The minimum direct gap of MgGaInO4 (R3m) is to reach 2.116 eV within 0.010 eV. The biaxial strain in the (0001) plane needed is found by calculations with PBEsol in Quantum ESPRESSO 7.5. Only the settings -1.6, -0.8, 0, +0.8 and +1.6 % are available for runs.

The first run, at 0 %, gives 2.227 eV. Too high. One run does not show which way to go, so a second run at -1.6 %: 2.343 eV. A straight line through the last two runs reaches the target at about +1.53 %. The nearest available setting, +1.6 %, gives 2.110 eV. The search is complete after three runs, as this result lies within tolerance.

Each run above, listed in sequence:

| strain (%) | minimum direct gap (eV) |
|---|---|
| 0 | 2.227 |
| -1.6 | 2.343 |
| 1.6 | 2.110 |